This section locates the biaxial strain in the (010) plane at which the calculated effective hole mass of ScAlGa4In2Se12 (P1) equals 0.818 mₑ, within 0.010 mₑ. All runs use PBEsol in GPAW. Calculations are available only at -1.5, -0.75, 0, +0.75 and +1.5 %.

A first calculation at 0 % returns 0.786 mₑ. The value is too low. To learn which way to move, a second run at -1.5 % is made, giving 0.855 mₑ. Linear estimation from the two latest runs gives about -0.70 %. The nearest available setting is -0.75 %, which returns 0.812 mₑ. No further adjustment is required, as this result meets the tolerance.